TiSi (Pnma): the share of Si replaced by Sb at which a target lattice parameter b is reached

Sought is the share of Si replaced by Sb at which TiSi (Pnma) has a lattice parameter b of 3.717 Å (within 0.005 Å). Calculations with PBEsol in Quantum ESPRESSO 7.5 are used for this. No settings other than 0, 6.25, 12.5 and 25 % are accessible for the runs.

A starting run at 0 % yields 3.620 Å.

Too low a value was returned by the first run, made at an extreme setting. This left settings on a single side, of which 12.5 % was taken next. It gave 3.698 Å.

The direction was right, but the step was too short. A run further on, at 25 %, gives 3.720 Å.

The result lies close enough to the target, and no further runs are needed. In total, three runs were made.